We seek, among 10 crystals with the antifluorite structure, a crystal whose band gap is 2.956 eV, to within 0.100 eV. Candidates are calculated one after another with PBE+D4 in CP2K.

For each candidate, the mean atomic mass is known in advance, as listed below.

```
candidate  mean atomic mass (u)
Li2O                       9.96
Cu2Se                     68.69
Cu2Te                     84.90
Ga2Au                    112.14
Li2Te                     47.16
Li2Se                     30.95
Cu2S                      53.05
Li2S                      15.31
K2Te                      68.60
Cu2O                      47.70
```

Among crystals with the antifluorite structure, a higher mean atomic mass has in earlier results mostly gone together with a smaller band gap. The search draws on this tendency.

We begin with K2Te, which gives 2.129 eV.

This is too low, so a crystal with a lower mean atomic mass comes next. It is Cu2S, with a mean atomic mass of 53.05 u, and it gives 0.000 eV.

The result for Cu2S moved away from the target, against the rule of thumb. The mean atomic mass is evidently not all that counts. The search continues. Since the value is too low, the next candidate should have a lower mean atomic mass. For Li2O (9.96 u), the result is 5.031 eV.

Through the two latest results we draw a straight line, which meets the target near a mean atomic mass of 27.73 u. We take Li2Se, with 30.95 u, and obtain 2.937 eV.

The tolerance is satisfied. The search ends with this crystal.